The question is at which strain along [010] under uniaxial stress the density of Zr2TiTa5Si4 (Cmm2) reaches 10.661 g/cm³, within 0.010 g/cm³. I answer it with PBEsol calculations in VASP 6.6.1. I can run the calculations at -3, -2, -1 and 0 % and at no other settings.

The first result, at 0 %, is 10.528 g/cm³.

At this point the result is too low, and stretching a crystal usually lowers its density. That points to −1 %, and the run there gives 10.581 g/cm³.

Since the last step goes the right way without getting there, I try −2 %, further on, and get 10.636 g/cm³.

The step helps but falls short, so −3 % is next. It gives 10.691 g/cm³.

Although 10.661 g/cm³ falls between the results for the neighbouring settings −3 % and −2 %, neither of them comes within the tolerance, so the search ends without a match. Of the two, −2 % comes closest with 10.636 g/cm³, and interpolating linearly between them puts the target near −2.5 %.

The table below lists all the runs I describe above, in the order I ran them.

| strain (%) | density (g/cm³) |
|---|---|
| 0 | 10.528 |
| −1 | 10.581 |
| −2 | 10.636 |
| −3 | 10.691 |